Searching among crystals of space group R-3m that contain tellurium for a chosen lattice parameter a

Among 10 crystals of space group R-3m that contain tellurium, is there one whose lattice parameter a comes to 4.528 Å, within 0.020 Å? The lattice parameter a of each candidate is worked out in turn, using rev-vdW-DF2 in VASP 6.6.1.

What we do know beforehand is the mean atomic mass of every candidate, as follows.

\begin{tabular}{lr}
\hline
candidate & mean atomic mass (u) \\
\hline
Sc2Te2S & 75.43 \\
Sc4Te5Se & 89.68 \\
Ti2PTe2 & 76.38 \\
Pb4As2Te2S5 & 107.24 \\
Pb4P2Te2S5 & 100.48 \\
AlPbTe & 120.59 \\
InPbTe & 149.87 \\
GaPbTe & 134.84 \\
Sc2SnTe4 & 102.72 \\
ZnBi2Te4 & 141.96 \\
\hline
\end{tabular}

Previous results for crystals of space group R-3m that contain tellurium suggest a useful rule: where the mean atomic mass is higher, the lattice parameter a is mostly larger too. The search makes use of this. We start with ZnBi2Te4, which gives 4.329 Å. To bring the value up, the next choice has a higher mean atomic mass: InPbTe, at 149.87 u, giving 4.541 Å. That settles it: this is the crystal that meets the target of 4.528 Å.